For GaIn3Se4 (P3m1), we look for the strain along [0001] under uniaxial stress that brings the band gap to 0.20 eV, allowing a tolerance of 0.01 eV. Each run is an LDA calculation in CP2K 2026.2. We are restricted here to a fixed set of settings, namely -1, -0.5, 0, +0.5 and +1 %.

At 0 %, the first calculation yields 0.25 eV.

The value is above the target. With only one run we cannot yet tell the direction, so we try +0.5 % next, which gives 0.28 eV.

A linear estimate from the last two runs points to about -0.83 %. The nearest setting we can use is -1 %, and it gives 0.17 eV.

By a linear estimate through the last two runs, the target lies near -0.59 %. The run at -0.5 %, the nearest available setting, gives 0.21 eV.

Since this falls within the tolerance, the search ends after four runs.

For reference, here are all of these runs again, in the order in which they were made.

\begin{tabular}{lr}
\hline
strain (\%) & band gap (eV) \\
\hline
0 & 0.25 \\
0.5 & 0.28 \\
-1 & 0.17 \\
-0.5 & 0.21 \\
\hline
\end{tabular}